Task: among 13 crystals of three elements, identify one whose minimum direct gap is 7.813 eV to within 0.200 eV. The minimum direct gap is obtained with HSE06+D3(BJ) calculations in VASP, one crystal at a time. Structural relaxation had been carried out beforehand with r2SCAN. The mean atomic mass, already known for each candidate, is listed below.

```
candidate	structure	mean atomic mass (u)
MgHgSe2	P3m1	96
Ag3PO4	Pnma	52
NaZnAs	half-Heusler	54
CsBaH3	cubic perovskite	55
Li3PO4	Pnma	14
SrSnO3	cubic perovskite	51
GaIn5As6	P3m1	91
In4As3P	P-43m	89
GaBP2	P-4m2	36
InCu7O4	C2/m	52
InBP2	P-4m2	47
LiGe2N3	Cmc2_1	32
ZnGeN2	R-3m	42
```

Among crystals of three elements, a higher mean atomic mass has mostly gone with a smaller minimum direct gap in earlier results, and we use this to choose. Starting with CsBaH3, the calculated minimum direct gap is 3.147 eV. Below target, so the next candidate has a lower mean atomic mass. This is Li3PO4, at 14 u, giving 7.894 eV. This crystal therefore meets the requirement, which ends the search.